Finding the thickness of a film with (111) faces that gives Na2Te (antifluorite) a chosen band gap

Using LDA in Quantum ESPRESSO, we look for the thickness of a film with (111) faces at which the band gap of Na2Te (antifluorite) equals 2.101 eV to within 0.006 eV. For this question the available settings are 4.1, 8.2, 12.3 and 16.4 Å. Intermediate values cannot be run.

The search begins at 4.1 Å, with a result of 2.213 eV. Because the first run already sat at the end of the range and came out too high, every remaining setting lies on one side of it. We therefore continued with 8.2 Å and obtained 2.174 eV. The result moved toward the target without reaching it. Going further, to 12.3 Å, gives 2.120 eV. The last step went the right way but not far enough, so we go on to 16.4 Å. It gives 2.100 eV. With this result inside the tolerance, the search is complete. It took four runs in total.

Below, the same runs are set out in a single table, in the order in which they were carried out.

| thickness (Å) | band gap (eV) |
|---|---|
| 4.1 | 2.213 |
| 8.2 | 2.174 |
| 12.3 | 2.120 |
| 16.4 | 2.100 |